The task is to find, among 11 crystals that contain aluminium, one with a volume per atom of 13.96 Å³ within 0.50 Å³. Candidates are calculated one by one with r2SCAN in the unnamed code.

The mean atomic mass of each candidate is already known:

| candidate | mean atomic mass (u) |
|---|---|
| Ti2AlC (R3m) | 33.7 |
| AlGaAg2Se4 (I-4) | 78.5 |
| Sc3Al3In5BN12 (P31m) | 40.4 |
| Al3InAs3P (Cm) | 56.4 |
| Ba3SrNb2Al2O12 (I4mm) | 46.6 |
| Al2GaIn3P6 (P1) | 54.5 |
| Mg2AlTl (F-43m) | 70.0 |
| AlGa3In2N6 (P3m1) | 45.8 |
| AlGa4Sb4N (R3m) | 80.7 |
| Al4CdAs4Te (R3m) | 64.8 |
| Zr3HfAl2C2 (P3m1) | 66.3 |

Earlier results for crystals that contain aluminium show that those with a higher mean atomic mass mostly have a larger volume per atom. This guides the choice among the candidates.

For the first candidate, Al3InAs3P, the volume per atom comes out as 23.48 Å³.

Since the value lies above the target, Ti2AlC is chosen next for its lower mean atomic mass of 33.7 u. It yields 13.86 Å³.

Its result meets the target of 13.96 Å³ within the tolerance, and the search among the crystals ends.